## Screening crystals that contain cadmium for a given maximum zone-centre phonon frequency without LO shift

The question is which of 16 crystals that contain cadmium has a maximum zone-centre phonon frequency without LO shift within 10 cm⁻¹ of 176 cm⁻¹. Calculations with PBE+D3(BJ) in VASP are made for one candidate after another. Earlier calculations provide the mean nearest-neighbour distance of the candidates. The following table summarises them.

| candidate | structure | mean nearest-neighbour distance (Å) |
|---|---|---|
| Cd2AsCl | R3m | 2.619 |
| ZnCdSe2 | P3m1 | 2.506 |
| TiCdCl6 | C2 | 2.391 |
| ZnCdTe2 | P3m1 | 2.690 |
| ZnCdCl4 | P2/m | 2.508 |
| ZnCdSeS | P3m1 | 2.450 |
| CdHgI4 | C2/m | 3.008 |
| MgCdCl4 | C2/m | 2.539 |
| CdI2 | R-3m | 3.001 |
| ZnCdI2Br2 | Pmm2 | 2.610 |
| CdSnS2 | R3m | 2.547 |
| Cd2PI | R3m | 2.605 |
| BeCdSeS | P3m1 | 2.278 |
| CdO | P4/nmm | 2.276 |
| CdPbI4 | R-3m | 3.122 |
| CdSnS2 | Cm | 2.566 |

Among crystals that contain cadmium, a larger mean nearest-neighbour distance mostly goes with a lower maximum zone-centre phonon frequency without LO shift, as earlier results show. The search uses this to choose the next candidate. The first candidate is CdI2. Its maximum zone-centre phonon frequency without LO shift comes out as 133 cm⁻¹. Being below the target, this calls for a candidate with a smaller mean nearest-neighbour distance. Cd2AsCl, at 2.619 Å, gives 196 cm⁻¹. A straight line through the last two points indicates a mean nearest-neighbour distance of about 2.740 Å, and ZnCdTe2, whose mean nearest-neighbour distance of 2.690 Å is the nearest among the rest, returns 176 cm⁻¹. With this result, the target of 176 cm⁻¹ is met within the tolerance. The crystal sought has thus been found.